Which biaxial strain in the (001) plane gives HfTiW2Si4 (Pm) a density of 9.71 g/cm³, within 0.01 g/cm³? Runs with SevenNet-0 in SevenNet settle it. The available settings are -1, -0.5, 0, +0.5 and +1 %, and no others.

A first calculation at 0 % yields 9.74 g/cm³. The current result is too high. Because stretching a crystal usually lowers its density, the step goes to +1 %. It gives 9.68 g/cm³. A straight line through the last two results points to roughly +0.50 %. We take +0.5 %, the nearest setting available, and get 9.71 g/cm³. The result is close enough to 9.71 g/cm³, and the search ends here.